The question was at which biaxial strain in the (001) plane the effective electron mass of WMo3O12 (Pm) reached 1.322 mₑ, within 0.040 mₑ. We answered it with PBE calculations in CP2K. We did not relax the structures here. That had been done earlier with rev-vdW-DF2. We could run the calculations at 0, +1.5, +3 and +4.5 % and at no other settings.

The search began at 0 %, which gave 0.872 mₑ. The first run sat at the edge of the available settings, and its value came out too low. That left one side to search. +3 % came next and gave 1.346 mₑ. That met the tolerance. The search was over after two runs. The runs, interpolated, put exactly 1.322 mₑ at about +2.85 %.